Looking through crystals of space group C2/m for a target volume per atom

Among 10 crystals of space group C2/m, one with a volume per atom of 19.58 Å³, within 0.80 Å³, is wanted. The calculations are done with r2SCAN in VASP 6.6.1, candidate by candidate. We already have the mean atomic mass for all candidates, as listed below.

| candidate | mean atomic mass (u) |
|---|---|
| MgVSe2 | 58.3 |
| Cs3P2BrCl8 | 58.9 |
| Cu3BiSe4 | 89.4 |
| Hf5TiN6 | 85.4 |
| La2TeSO2 | 78.2 |
| NbVO5 | 32.0 |
| ZrRuN2 | 55.1 |
| BiSbTe4 | 140.2 |
| CaC2 | 21.4 |
| Al2Cu | 39.2 |

Earlier results for crystals of space group C2/m show that those with a higher mean atomic mass mostly have a larger volume per atom. We use this to guide the choice of the next candidate. The first candidate is Cs3P2BrCl8, with a volume per atom of 30.93 Å³. Since the result is above the target, we look for a lower mean atomic mass. CaC2, at 21.4 u, gives 16.24 Å³. From a linear estimate, a mean atomic mass of about 29.9 u should hit the target. Of the remaining crystals, NbVO5 is closest at 32.0 u, and its result is 12.90 Å³. With NbVO5, the value moved away from the target. The rule of thumb does not hold here, which means the mean atomic mass is not all that counts. We continue. Since the result is below the target, we look for a higher mean atomic mass. ZrRuN2, at 55.1 u, gives 10.66 Å³. Here the rule of thumb fails: the result for ZrRuN2 lies further from the target. Other things besides the mean atomic mass matter, and we go on. Since the result is below the target, we look for a higher mean atomic mass. MgVSe2, at 58.3 u, gives 19.64 Å³. That is close enough to 19.58 Å³, and the search among the crystals is complete.